Goal: find which of 15 crystals of two elements has a minimum direct gap of 3.94 eV, within 0.20 eV. We calculate the minimum direct gap one candidate at a time with LAK in VASP. Structures come from an earlier relaxation with PBE.

The candidates with their known mean atomic mass:

```
candidate	structure	mean atomic mass (u)
Ga2O3	R-3c	37.5
WO3	Im-3	58.0
FeAs2	Pnnm	68.6
Sn3As4	I-43d	93.7
FeSi	P2_13	42.0
SiO2	Pna2_1	20.0
InN	rock salt	64.4
Si3N4	P31c	20.0
Al2O3	Ia-3	20.4
TeO2	P2_12_12_1	53.2
SrO	rock salt	51.8
Si2Sn	I-4m2	58.3
Al2Te3	R3	87.4
AgSe	Pnma	93.4
CO2	P4_12_12	14.7
```

In earlier results for crystals of two elements, those with a higher mean atomic mass mostly showed a smaller minimum direct gap. So we lean on the mean atomic mass when choosing. The first run is TeO2, giving 3.65 eV. That falls short. Trying a lower mean atomic mass with SrO (51.8 u) gives 3.94 eV. So this crystal is the one the search was after. Done after two runs.